We want the biaxial strain in the (001) plane at which the mean nearest-neighbour distance of Al4As2PN (Cm) reaches 2.1849 Å, within 0.0020 Å, and we find it with r2SCAN calculations in VASP. The settings we can actually compute are -3, -1.5, 0, +1.5 and +3 %, and that is the full list.

Running first at 0 %, we get 2.1653 Å. Right now we are too low. Here the physics helps: stretching a crystal usually moves its atoms apart. That points us to +1.5 %, which gives 2.1745 Å. If we draw a straight line through the last two points, it reaches the target near +3.2 %. We run the closest available setting, +3 %, and get 2.1838 Å. We now hit 2.1849 Å within the tolerance, which finishes the search after three runs.